Goal: a transverse strain of -0.23 % for NaMn7O7F (P3m1), within 0.06 %, by adjusting the strain along [0001] under uniaxial stress. All runs use PBE in Quantum ESPRESSO 7.5. In this workflow I am limited to the settings -1.6, -0.8, +0.8 and +1.6 %.

My first run is at -1.6 % and gives 0.57 %.

The value so far is too high. Since a crystal that is stretched in one direction usually shrinks across it, I moved to +0.8 %, which gave -0.27 %.

The search is complete after two runs, as the result falls within the tolerance.